Candidate selection for a required minimum optical phonon frequency among crystals of space group R-3m that contain sulfur

This memo sets out a search among 11 crystals of space group R-3m that contain sulfur for a minimum optical phonon frequency of 55 cm⁻¹ within 2 cm⁻¹, calculating one candidate at a time with PBEsol in VASP.

The mean atomic mass of each candidate is already known and is listed below.

```
candidate  mean atomic mass (u)
RbScS2                    48.64
AgGaS2                    60.43
RbLuS2                    81.14
MgPb3S4                   96.77
ScInS2                    55.97
Cs2CdS2O6                 48.94
Bi4S3                    133.16
Cs2HgS2O6                 56.96
AuBiS2                   117.52
NaPt2S3                   84.89
Cs2ZnS2O6                 44.66
```

For crystals of space group R-3m that contain sulfur, previous results indicate that the minimum optical phonon frequency is mostly lower where the mean atomic mass is higher. The choice of the next candidate follows this trend.

The first calculation, for Cs2CdS2O6, yields 77 cm⁻¹.

Since the value is too high, the search moves to a higher mean atomic mass and takes NaPt2S3 (84.89 u), which yields 66 cm⁻¹.

The straight line through the two latest results meets the target at a mean atomic mass of about 120.84 u. Among the remaining crystals AuBiS2, with 117.52 u, is closest, and its result is 54 cm⁻¹.

This crystal meets the requirement, and no further candidates need checking.